### Determination of the biaxial strain in the plane normal to [001] at which NbP (I4_1md) attains a specified pressure

Calculations with PBE in the unnamed code are used to establish the biaxial strain in the plane normal to [001] that gives NbP (I4_1md) a pressure of -9.8 GPa, to within 0.7 GPa. Runs are limited to the following settings: -2.13, +0.72, +0.89, +1, +2.27, +2.6 and +4.33 %.

Starting at +1 %, the calculation yields -2.4 GPa. A value that is too high has been obtained up to this point. Given that stretching a crystal lowers the pressure in it, the next run is made at +2.6 %. The result is -6.0 GPa. From a straight line through the two latest points, the target is expected at about +4.29 %. A run at +4.33 %, the nearest possible setting, gives -9.5 GPa. Accordingly, +4.33 % is the setting sought, with a value of -9.5 GPa.